**Finding a crystal with a set minimum direct gap among crystals that contain bismuth**

Which of 11 crystals that contain bismuth has a minimum direct gap of 0.9 eV, within 0.1 eV? We calculate the minimum direct gap one candidate at a time with r2SCAN in the unnamed plane-wave code.

From earlier calculations, the volume per atom of each candidate is already known:

```
candidate      structure  volume per atom (Å³)
YBiO4               C2/c                  13.2
Ba8Bi4H2O         I4/mmm                  35.5
Ba2BiSbO6            R-3                  15.7
ZrCoBi      half-Heusler                  19.7
CaCdBiF           P4/nmm                  22.8
Sr3BiP             P-6m2                  43.1
LaAl2BiO6          P-3m1                  13.2
LiWBiO6             Imma                  15.8
Ca4BiAsO            I4mm                  24.8
TaNb2BiO10          Amm2                  17.6
Li3BiS3              R3c                  20.0
```

Among crystals that contain bismuth, a larger volume per atom has mostly gone with a smaller minimum direct gap in earlier results, and this guides which candidate we try.

For ZrCoBi, the first crystal calculated, the minimum direct gap is 1.9 eV. That result is too high, so a crystal with a larger volume per atom comes next: Ca4BiAsO, whose volume per atom is 24.8 Å³. It gives 1.6 eV. A linear estimate based on the last two results gives a volume per atom of about 36.7 Å³. The closest remaining candidate, Ba8Bi4H2O with 35.5 Å³, gives 0.9 eV. The value is within the tolerance, so the search ends with this crystal after three runs.